At what strain along [0001] under uniaxial stress does the minimum direct gap of AgNO3 (R3c) reach 1.57 eV, within 0.01 eV? We answer this with calculations using LDA in SIESTA 5.4.2. The structures were not relaxed with the same method: that step was done earlier with PBEsol. Only the following settings are available for runs: -2, -1, 0, +1 and +2 %.

We begin at 0 % and obtain 1.61 eV.

This is too high, and one run cannot tell us which way to go. A second run at −2 % gives 1.65 eV.

From a straight line through the last two points we estimate +2.0 %. The closest setting available is +2 %, giving 1.56 eV.

We have reached the target of 1.57 eV within the tolerance, which ends the search.